### Crystals that contain yttrium with a prescribed formation energy

Problem: which of 11 crystals that contain yttrium has a formation energy of -0.9656 eV/atom, within 0.1000 eV/atom? The formation energy is calculated with rSCAN in VASP, one candidate at a time.

The following table lists the mean nearest-neighbour distance of each candidate, known from earlier calculations.

```
candidate  structure  mean nearest-neighbour distance (Å)
YScTa2O8          P2                                1.966
YGaN2         P4/mmm                                2.310
Y2ScAlO6         R-3                                1.983
YSc3In2N6       Amm2                                2.250
LaYBe3As4      P-6m2                                2.358
YGa2N3         P-3m1                                2.203
YSc2InN4        Pmm2                                2.275
YIn2N3         P-3m1                                2.363
YAlO3            R3m                                2.003
YAlN2         P4/mmm                                2.279
YScN2         P4/mmm                                2.353
```

The choice is guided by earlier results for crystals that contain yttrium: in these, a larger mean nearest-neighbour distance mostly comes with a higher formation energy.

The first candidate is YIn2N3. Its formation energy comes out at -0.6427 eV/atom.

Since the value exceeds the target, we move to a smaller mean nearest-neighbour distance and take YGaN2, whose mean nearest-neighbour distance is 2.310 Å. The result is -0.8449 eV/atom.

A straight line through the last two results puts the target at a mean nearest-neighbour distance of about 2.278 Å. Of the remaining candidates, YAlN2 comes nearest (2.279 Å). It gives -1.2555 eV/atom.

The search ends without a match. From the results so far and the rule that guided the search, the wanted crystal should have a mean nearest-neighbour distance between 2.279 Å and 2.310 Å, but none of the untried candidates falls in that interval. The closest result was that of YGaN2, at -0.8449 eV/atom.